This section determines, by calculation with Tersoff in LAMMPS 22 Jul 2025, the biaxial strain in the (001) plane that gives SiGe3 (C2/m) a density of 4.859 g/cm³ to within 0.010 g/cm³. At settings other than -3, -2, -1 and 0 %, no runs could be done.

A first run is made at 0 %. It gives 4.655 g/cm³. The current result is too low, and stretching a crystal usually lowers its density. This fixes the side on which the next setting is chosen. At -2 % the calculation gives 4.792 g/cm³.

A linear estimate from the last two results places the target near -3.0 %. The run is made at -3 %, the closest available setting, and yields 4.861 g/cm³. Since this value satisfies the tolerance, the search terminates after three runs.